The strain along [001] under uniaxial stress at which GeSnO4 (Cmmm) attains a given minimum direct gap

At what strain along [001] under uniaxial stress does the minimum direct gap of GeSnO4 (Cmmm) come to 1.154 eV, within 0.020 eV? This is settled by calculations with LDA in ABINIT. All structures used here had previously been relaxed with PBEsol. Runs could be performed at -3, -1.5, 0, +1.5 and +3 % and at no other settings.

Starting at 0 %, the result is 0.924 eV. Since the value is too low and one run leaves the direction open, the next run is at -3 %, giving 1.144 eV. The result meets the target of 1.154 eV within the tolerance, so the search stops here.